Which of 12 crystals of space group P2_1/c has a bulk modulus of 170 GPa, within 6 GPa? Candidates are calculated one after another with SevenNet-l3i5 in SevenNet 0.13.0.

Values of formation energy already calculated for the candidates are collected in the following table.

<table>
<tr><th>candidate</th><th>formation energy (eV/atom)</th></tr>
<tr><td>Ba2As2O5</td><td>-2.06</td></tr>
<tr><td>LaLuAl2O6</td><td>-3.14</td></tr>
<tr><td>ScTaO4</td><td>-3.17</td></tr>
<tr><td>ZrO2</td><td>-3.35</td></tr>
<tr><td>CdCoSb4</td><td>-0.07</td></tr>
<tr><td>NaBO2</td><td>-2.25</td></tr>
<tr><td>LuYAl2O6</td><td>-3.13</td></tr>
<tr><td>BaSnO2</td><td>-2.00</td></tr>
<tr><td>YNbO4</td><td>-3.00</td></tr>
<tr><td>NiPtAs4</td><td>-0.40</td></tr>
<tr><td>CoAgP4</td><td>-0.15</td></tr>
<tr><td>NbAlO4</td><td>-2.52</td></tr>
</table>

In choosing among the candidates, use is made of the observation that, for crystals of space group P2_1/c, a higher formation energy mostly goes with a lower bulk modulus.

A bulk modulus of 64 GPa is obtained for CdCoSb4, the first candidate. Since the value is too low, BaSnO2 is calculated next for its lower formation energy of -2.00 eV/atom. The result is 43 GPa. The result for BaSnO2 moved away from the target, against the rule of thumb, so the formation energy is not all that counts. The search is continued. Since the value is too low, ZrO2 is calculated next for its lower formation energy of -3.35 eV/atom. The result is 174 GPa. With three runs made in total, this crystal is identified as the one sought.